**Finding the uniaxial strain along z that gives GaP (zinc blende) a chosen volume per atom**

We look for the uniaxial strain along z that brings the volume per atom of GaP (zinc blende) to 20.66 Å³ within 0.03 Å³, using r2SCAN in the unnamed plane-wave code. The set of possible settings consists of 0, +0.5, +1, +1.5, +2, +2.5 and +3 % and nothing in between.

We start at +3 % and obtain 20.86 Å³. The current result is too high. We use the fact that stretching a crystal usually gives it more volume and choose +2 % as the next setting. This run gives 20.65 Å³. We accept this result, since it falls within the tolerance around the target 20.66 Å³. The search ends after two runs.